## Finding the pressure at which ScAl2 (cubic Laves) reaches a target lattice parameter a

The lattice parameter a of ScAl2 (cubic Laves) is to be brought to 7.53 Å, within 0.01 Å, by choosing the pressure. The calculations use SIESTA 5.4.2 with PBE. Calculations can be done at 0, 2.5, 5 and 10 GPa and at no other setting.

The search begins at 0 GPa, with a result of 7.59 Å.

It is known that pressure usually shortens the lattice parameters. With the current value too high, the search continues at 2.5 GPa, which yields 7.53 Å. The result lies close enough to 7.53 Å, so the search stops after two runs.